### A search for surface energy among films that contain boron

Which of 11 films that contain boron has a surface energy of 1.7 J/m², within 0.1 J/m²? The surface energy is calculated with PBEsol in GPAW 26.7.0, one candidate at a time. For every candidate, earlier calculations provide the mean nearest-neighbour distance, listed below.

```
candidate         crystal structure    film  mean nearest-neighbour distance (Å)
VZn2BAs4(100)                   I-4   5.3 Å                               2.2431
Mn2AlB2(100)                   Cmmm   8.6 Å                               2.0007
BAs(110)                zinc blende   5.1 Å                               2.0398
MoB4(110)                      Immm  10.1 Å                               1.8299
RhB(10-10)                NiAs type   5.8 Å                               2.0496
Al2BAsP2(100)                 I-4m2   9.1 Å                               2.1896
InBAsP(11-20)                  P3m1   3.7 Å                               2.0647
CaB6(110)                     Pm-3m   5.8 Å                               1.8373
InBAs2(11-20)                   R3m   3.8 Å                               2.1492
AlB2Sb2As(11-20)               P3m1   7.6 Å                               2.1966
TaB(001)                       Cmcm   6.3 Å                               2.0543
```

Earlier results for films that contain boron show that those with a larger mean nearest-neighbour distance mostly have a lower surface energy, which helps guide the choice.

1. Candidate one is InBAsP(11-20), and it gives 0.3 J/m².
2. That is too low, so a crystal with a smaller mean nearest-neighbour distance is next: Mn2AlB2(100), whose mean nearest-neighbour distance is 2.0007 Å. It gives 3.6 J/m².
3. Joining the last two results with a straight line suggests a mean nearest-neighbour distance near 2.0375 Å. Among those left, BAs(110) is nearest with 2.0398 Å. It comes out at 1.7 J/m².

That matches 1.7 J/m² closely enough, so this crystal is the one.